# Screening of crystals that contain oxygen for minimum direct gap

Which of 12 crystals that contain oxygen has a minimum direct gap of 5.3 eV, within 0.1 eV? To answer this, the minimum direct gap is calculated for one candidate at a time with G0W0@PBE in VASP 6.6.1. The geometries come from an earlier relaxation with r2SCAN.

The table below gives the mean atomic mass of each candidate, which is available in advance.

| candidate | structure | mean atomic mass (u) |
|---|---|---|
| ScNbO4 | P2/c | 34 |
| BaSn2PbO6 | Amm2 | 68 |
| BaTiO3 | cubic perovskite | 47 |
| BiOF | R-3m | 81 |
| CaHfPb2O6 | P4mm | 73 |
| K2GaBO4 | F-43m | 28 |
| Li2HfTeO6 | R3 | 42 |
| SrCaHf2O6 | Imm2 | 58 |
| ScNbO4 | P-4m2 | 34 |
| SrLaAlO4 | I4mm | 45 |
| SiGeO4 | F-43m | 27 |
| KTaO3 | cubic perovskite | 54 |

Among crystals that contain oxygen, a higher mean atomic mass has mostly gone with a smaller minimum direct gap in earlier results. The choice of candidate follows this.

First in line is K2GaBO4. Its calculated minimum direct gap is 5.7 eV. A higher mean atomic mass is needed after this high result, and ScNbO4 (P2/c), at 34 u, is calculated next, giving 5.2 eV. That crystal meets the target of 5.3 eV, and the search stops here.